Calculations with optB88-vdW (VASP 6.6.1) were used to establish which pressure brings the lattice parameter c of Ca2PI (R-3m) to 21.362 Å, with a tolerance of 0.070 Å. Only the settings 0, 2, 4 and 8 GPa were accessible in the calculations.

Starting at 8 GPa, the calculation yields 20.748 Å. Given that pressure usually shortens the lattice parameters, and that the value so far is too low, the next setting is 2 GPa. It gives 21.694 Å.

A straight line through the last two runs reaches the target at about 4.1 GPa. The nearest available setting is 4 GPa, which gives 21.324 Å. At 4 GPa, the value of 21.324 Å agrees with 21.362 Å within the tolerance.